Question: at what strain along [110] under uniaxial stress is the volume per atom of FeCoNi5Pt (P4/mmm) equal to 11.16 Å³, within 0.01 Å³? Method: EAM calculations with LAMMPS. The choice is limited to -2.4, -1.2, 0, +1.2 and +2.4 %, the only settings at which runs can be made.

A first run at 0 % gives 11.24 Å³. Because stretching a crystal usually gives it more volume, a value that is too high points to -1.2 %. That run gives 11.20 Å³. From the last two runs, a linear estimate puts the target at about -2.4 %. At -2.4 %, the nearest available setting, the result is 11.16 Å³. The result is within the tolerance, so no more runs are needed. The search took three runs.